## Screening crystals of three elements for one particular mean nearest-neighbour distance

Which of 10 crystals of three elements has a mean nearest-neighbour distance of 2.684 Å, within 0.040 Å? The mean nearest-neighbour distance is calculated with WC in GPAW, one candidate at a time. The following table lists the known mean atomic mass of each candidate:

```
candidate              mean atomic mass (u)
GaPt2Re (Heusler)                       162
Mg2ZnPd (Heusler)                        55
ScBN2 (R3m)                              21
TiSi5N8 (F-43m)                          21
HgZnTe2 (P6_3mc)                        130
TaPtSi (half-Heusler)                   135
GePbP2 (I-42d)                           85
Si2GeO6 (C2)                             25
VFe2Si (Heusler)                         48
Mg3ZnO4 (Pm-3m)                          25
```

For crystals of three elements, the mean atomic mass and the mean nearest-neighbour distance tend to rise together. Earlier results show that a higher mean atomic mass mostly means a larger mean nearest-neighbour distance. The search follows that hint.

1. We start with TaPtSi. The calculation gives 2.581 Å.
2. This is below the target. A candidate with a higher mean atomic mass should help, and GaPt2Re has one, at 162 u. Its result is 2.699 Å.

This crystal is the one the search was looking for.